BN (P6_3/mmc): setting the minimum direct gap by pressure

Using CP2K 2026.2 with LDA, runs for BN (P6_3/mmc) at different values of pressure are made until the minimum direct gap comes within 0.02 eV of 3.26 eV. Runs can be done at 0, 1.5, 3 and 4.5 GPa only.

Starting point 0 GPa yields 3.44 eV. With the starting run at the edge of the range and its value too high, all remaining candidates lie on one side. Result for 1.5 GPa: 3.26 eV. Close enough to 3.26 eV. Done after two runs.